Which of 10 crystals that contain oxygen has a volume per atom of 11.487 Å³, within 0.100 Å³? To answer this, the volume per atom is calculated for one candidate at a time with MACE-MPA-0 in MACE 0.3.16. Known values of mean atomic mass for the candidates are as follows.

\begin{tabular}{lr}
\hline
candidate & mean atomic mass (u) \\
\hline
CaMgO2 (P4/mmm) & 24 \\
HfTiGe2O6 (P4/mmm) & 47 \\
ZnCdSeO (I2\_12\_12\_1) & 68 \\
ZrAlAg2BO6 (R3m) & 40 \\
LiPO2 (R-3m) & 17 \\
Mg2SnO4 (Pbam) & 33 \\
SrTiO3 (P4mm) & 37 \\
SrZr2PbO6 (Pmm2) & 57 \\
HfTi2MoO8 (Imm2) & 42 \\
Zn2Cd2GeSn3O12 (R3) & 49 \\
\hline
\end{tabular}

Previous work on crystals that contain oxygen shows that a higher mean atomic mass usually goes with a larger volume per atom. Within crystals that contain oxygen, this serves as a guide when choosing which candidate to calculate.

1. The search starts with ZrAlAg2BO6, which gives 13.223 Å³.
2. Since the result exceeds the target, Mg2SnO4 is chosen next for its lower mean atomic mass of 33 u. Its value is 11.541 Å³.

The crystal sought has therefore been found, after two runs.